# The biaxial strain in the (001) plane at which CdSe (zinc blende) reaches a given mean nearest-neighbour distance

Search for the biaxial strain in the (001) plane that brings the mean nearest-neighbour distance of CdSe (zinc blende) to 2.680 Å, within 0.001 Å. The values are calculated with PBE in VASP. The set of possible settings is fixed. It consists of -1, 0, +1 and +2 %.

The search begins at 0 %, with a result of 2.686 Å. Because stretching a crystal usually moves its atoms apart and the current value is too high, the next setting to try is −1 %. This yields 2.680 Å. The tolerance is met. The search stops here.